## Finding a suitable mean nearest-neighbour distance among crystals of space group P3m1

The task is to find which of 8 crystals of space group P3m1 has a mean nearest-neighbour distance of 2.447 Å, within 0.009 Å. We shall calculate the mean nearest-neighbour distance with PBE+D4 in CP2K, taking one candidate after another. The following table gives the mean atomic mass of each candidate. These values are already known.

| candidate | mean atomic mass (u) |
|---|---|
| Al2SbP | 51.67 |
| Al2AsP | 39.96 |
| ZnCd5Se3S3 | 80.04 |
| AlIn2AsP2 | 65.58 |
| Al2InAs3 | 65.59 |
| Cu2AuI3 | 117.46 |
| LiAlO2 | 16.48 |
| ZnCdTe2 | 108.25 |

For crystals of space group P3m1, earlier results suggest that the mean nearest-neighbour distance is mostly larger where the mean atomic mass is higher. This is our guide in choosing the next candidate. The first candidate is ZnCd5Se3S3. Its mean nearest-neighbour distance comes out as 2.535 Å. That is too high, so we pick a crystal with a lower mean atomic mass: Al2InAs3, whose mean atomic mass is 65.59 u. It gives 2.481 Å. A linear estimate from the last two results suggests a mean atomic mass of about 56.49 u. Among those left, Al2SbP is nearest at 51.67 u. Its result is 2.446 Å. The result is near enough to 2.447 Å, and this crystal is the one we wanted.